To find the pressure that brings the lattice parameter b of NiIrRu2 (P2/m) to 2.626 Å (within 0.003 Å), I ran a series of PET-OMat-S calculations with UPET 0.3.1. For this one, runs can be done at 0, 5, 10 and 20 GPa and nowhere in between.

At 0 GPa the result is 2.680 Å. At this point the result is too high. The physics helps here: pressure usually shortens the lattice parameters. So 10 GPa is the sensible next step, and it returns 2.652 Å. A linear estimate from the last two runs says about 19.3 GPa. So the next run is at 20 GPa, the nearest available, giving 2.627 Å. That meets the target within the tolerance, and the search ends here.

The table below lists every run from above in the order it was carried out.

| pressure (GPa) | b (Å) |
|---|---|
| 0 | 2.680 |
| 10 | 2.652 |
| 20 | 2.627 |